Target: a volume per atom of 13.704 Å³ ± 0.070 Å³ for BaSn2PbO6 (Pmm2). Setting varied: pressure. Method: CHGNet 0.3.0 in the chgnet package. Runs are available only at 0, 4, 8 and 16 GPa.

Run 1 at 4 GPa: 14.057 Å³. The result so far is too high. Since pressure lowers the volume per atom, the next run uses 16 GPa, which gives 13.199 Å³.

A straight line through the last two runs reaches the target at about 8.9 GPa. The nearest available setting, 8 GPa, gives 13.730 Å³. The search is complete after three runs, since this value is within the tolerance.